This entry records the search for the biaxial strain in its plane at which the band gap of SnSeS (single layer) reaches 1.287 eV, within 0.008 eV. Each run is an r2SCAN+D3(BJ)-ATM calculation performed in the unnamed code. Calculations are available only at the following settings: 0, +0.75, +1.5 and +3 %.

Starting at +0.75 %, the value obtained is 1.245 eV. This is below the target. Since a single run does not show which direction to take, a second run is made at +3 %. It gives 1.308 eV. Since the target falls between the values obtained at +0.75 % and +3 %, an intermediate setting, +1.5 %, is tried next. The result is 1.270 eV. Although the target of 1.287 eV lies between the results for +1.5 % and +3 %, two adjacent settings, neither result is within the tolerance, and no further setting remains. Of the two, +1.5 % is closer, with 1.270 eV. A linear estimate places the target at about +2.17 %.